### Thickness of a film with (110) faces and the density of states near the Fermi level of Zr2Cu (I4/mmm)

The task is to find the thickness of a film with (110) faces at which Zr2Cu (I4/mmm) has a density of states near the Fermi level of 1.261 states/eV per atom, to within 0.010 states/eV per atom. Calculations with MS2, run in GPAW, are used for this. The structures used here come from an earlier relaxation with PBEsol. The setting can take only the values 4.5, 6.8, 9 and 11.3 Å, and each run uses one of these.

A first calculation at 11.3 Å gives 0.971 states/eV per atom. Since the first run sat at the end of the available range and fell short of the target, the remaining candidates all lie on one side. 6.8 Å is taken next and yields 1.289 states/eV per atom. The target lies between the results at 6.8 Å and 11.3 Å, so the next run is at 9 Å, between the two. It gives 1.261 states/eV per atom. This meets the target: at 9 Å, the value is 1.261 states/eV per atom. The search took three runs.